### Screening crystals that contain antimony for a target Debye temperature

This search covers 13 crystals that contain antimony, and the aim is a Debye temperature of 287.85 K within 5.00 K. Candidates are calculated one by one with PET-MAD-S 1.6 in UPET 0.3.1.

Listed below is the mean nearest-neighbour distance of every candidate, as obtained in earlier calculations.

| candidate | structure | mean nearest-neighbour distance (Å) |
|---|---|---|
| Ga2InSb2P | I-4m2 | 2.575 |
| Zn3Al3SbAs2Se3 | Cm | 2.457 |
| Al2GaSb3 | I-4m2 | 2.670 |
| BiSbTe3 | Cc | 2.897 |
| Be2SiSnSb4 | I-4 | 2.511 |
| Al4In2Sb4AsP | Cm | 2.605 |
| AlIn2SbP2 | Imm2 | 2.532 |
| Al5InSb5As | Pm | 2.615 |
| AlGaInBSb4 | Cm | 2.505 |
| In5Sb2As3 | Cm | 2.681 |
| Ga6SbPTe4 | C2/m | 2.739 |
| AlGa3SbP3 | Amm2 | 2.403 |
| IrSbS | Pmn2_1 | 2.483 |

Guiding the choice is a trend seen in earlier results for crystals that contain antimony, where a larger mean nearest-neighbour distance mostly goes with a lower Debye temperature.

Starting with AlIn2SbP2, the calculation gives 278.33 K. With the result too low, Be2SiSnSb4 is chosen for its smaller mean nearest-neighbour distance of 2.511 Å. It yields 289.31 K. With this result, the crystal sought has been found.